Using optB88-vdW in SIESTA, I looked for the pressure that brings the band gap of Zn6Te2Se3S (P3m1) to 0.44 eV, to within 0.01 eV. I should say that runs are possible at 0, 1.5, 3 and 4.5 GPa and at nothing in between.

The first setting tried was 0 GPa, and it gave 0.38 eV. The first run was at one end of the available settings, and its result came out too low. That leaves only the settings on one side, so the next run used 1.5 GPa, which gives 0.44 eV. This result is close enough to 0.44 eV, so no further runs are needed. The search took two runs in total.